### The band gap of crystals that contain gallium and the search for a target value

The aim is to find which of 9 crystals that contain gallium has a band gap of 4.4 eV, within 0.1 eV. The band gap is calculated for one candidate at a time with optB86b-vdW in VASP 6.6.1. The calculations used crystal structures that had been relaxed beforehand with PBEsol.

The mean atomic mass is already known for each candidate and is listed in the table below.

| candidate | structure | mean atomic mass (u) |
|---|---|---|
| ScGaN2 | P3m1 | 36 |
| GaAgTeSe | P4mm | 96 |
| NbGaPb2O6 | P4/mmm | 67 |
| Al2GaInN4 | P3m1 | 37 |
| ScGaO3 | R-3 | 33 |
| GaInO3 | C2/m | 47 |
| NbVGa2Pb4O12 | I4/mmm | 65 |
| GaAgBrN | R3m | 68 |
| VGa2 | P6_222 | 63 |

Earlier results for crystals that contain gallium show that those with a higher mean atomic mass mostly have a smaller band gap. This was used to guide the choice of the next candidate.

Starting with GaInO3, the calculated band gap is 1.5 eV.

Too low, so a crystal with a lower mean atomic mass is tried: ScGaO3, at 33 u, which gives 4.4 eV.

This crystal meets the target within the tolerance, which ended the search after two runs.